### Screening of crystals that contain yttrium by Debye temperature

This section searches 13 crystals that contain yttrium for a Debye temperature of 366 K, with a tolerance of 20 K. Each candidate is calculated in turn with MACE-MPA-0 using MACE 0.3.16. The table below lists the mean nearest-neighbour distance of every candidate, taken from earlier calculations.

| candidate | mean nearest-neighbour distance (Å) |
|---|---|
| YNbO4 (Pmc2_1) | 2.0697 |
| Y3Zn2Pd (P4/mmm) | 3.0632 |
| YSc2N3 (P-3m1) | 2.3138 |
| YPbPS (P4/mmm) | 2.8751 |
| La3Lu4YO12 (Pm) | 2.2270 |
| YNi3 (Cu3Au type) | 2.7380 |
| YSc4N5 (I4/m) | 2.2342 |
| YRe2SiB (Cmcm) | 2.2701 |
| YAl2GaO6 (R3) | 1.9483 |
| Y4InN5 (R-3m) | 2.4291 |
| LaYCr2O6 (R3) | 2.0673 |
| YAlAu (half-Heusler) | 2.8792 |
| LiYSO (P3m1) | 2.1944 |

Among crystals that contain yttrium, a larger mean nearest-neighbour distance mostly goes with a smaller value of Debye temperature, according to earlier results. The search makes use of this.

Starting with YRe2SiB, the Debye temperature is found to be 321 K. Too low a value calls for a smaller mean nearest-neighbour distance, so LiYSO (2.1944 Å) follows. It gives 359 K. This crystal matches the target 366 K, so the search stops here after two runs.